# NiS (NiAs type): setting the mean nearest-neighbour distance by way of the strain along [1-100] under uniaxial stress

We want the strain along [1-100] under uniaxial stress at which NiS (NiAs type) has a mean nearest-neighbour distance of 2.367 Å, give or take 0.002 Å. To find it we run MACE-MPA-0 calculations with MACE. We're limited here, because the only settings available for a run are -2.4, -1.6, -0.8 and 0 %.

Beginning at −2.4 %, the result is 2.342 Å. The value so far is too low, and since stretching a crystal usually moves its atoms apart, the next setting to try is −1.6 %, which gives 2.354 Å. Drawing a straight line through the last two points puts the target near −0.73 %, so we go to −0.8 %, the closest available setting, and get 2.367 Å. That result is within the tolerance, and the search ends.